**Crystals of space group P-43m screened for a given transverse speed of sound**

The transverse speed of sound was to come to 7.423 km/s, within 0.200 km/s, for one of 15 crystals of space group P-43m. The candidates were calculated singly with PET-MAD-S 1.6 in UPET 0.3.1.

The table below lists the known mean atomic mass of each candidate.

```json
[
  {"candidate": "Al3GaP4", "mean atomic mass (u)": 34.3},
  {"candidate": "YGa3N4", "mean atomic mass (u)": 44.3},
  {"candidate": "Mg3CdTe4", "mean atomic mass (u)": 87.0},
  {"candidate": "GaB3P4", "mean atomic mass (u)": 28.3},
  {"candidate": "Ga4SbP3", "mean atomic mass (u)": 61.7},
  {"candidate": "Y4P2Se3", "mean atomic mass (u)": 72.7},
  {"candidate": "Sn5C3", "mean atomic mass (u)": 78.7},
  {"candidate": "Hg3PbS4", "mean atomic mass (u)": 117.2},
  {"candidate": "MgBe7C4", "mean atomic mass (u)": 11.3},
  {"candidate": "Mg4HfN4", "mean atomic mass (u)": 36.9},
  {"candidate": "Cu4IBr3", "mean atomic mass (u)": 77.6},
  {"candidate": "Sr4H3F5", "mean atomic mass (u)": 37.4},
  {"candidate": "Si4Ge3C", "mean atomic mass (u)": 42.8},
  {"candidate": "In4AsP3", "mean atomic mass (u)": 78.4},
  {"candidate": "B4PN3", "mean atomic mass (u)": 14.5}
]
```

Earlier results for crystals of space group P-43m showed that those with a higher mean atomic mass mostly had a lower transverse speed of sound. This guided the choice of candidates.

1. Al3GaP4 came first and gave a transverse speed of sound of 4.146 km/s.
2. This was too low, so a crystal with a lower mean atomic mass came next: MgBe7C4, whose mean atomic mass was 11.3 u. It gave 7.414 km/s.

This was the crystal that was sought, and the search stopped after two runs.